We ask at which biaxial strain in the (001) plane the volume per atom of FeCoB2 (Pmn2_1) reaches 7.79 Å³, within 0.01 Å³, and answer this with calculations using PET-OMat-S in UPET 0.3.1. Only the settings -0.75, 0, +0.75 and +1.5 % enter the calculations, so the answer must come from among them.

At +0.75 %, the first calculation yields 7.93 Å³. The search now has a value that is too high. Because stretching a crystal usually gives it more volume, it turns to 0 %, and this run produces 7.86 Å³. A linear estimate places the target at about -0.75 %. Taking the nearest available setting, -0.75 %, we obtain 7.79 Å³. The value now falls within the tolerance, which ends the search after three runs.

For reference, the table below gives the full sequence of runs described so far.

| strain (%) | volume per atom (Å³) |
|---|---|
| 0.75 | 7.93 |
| 0 | 7.86 |
| -0.75 | 7.79 |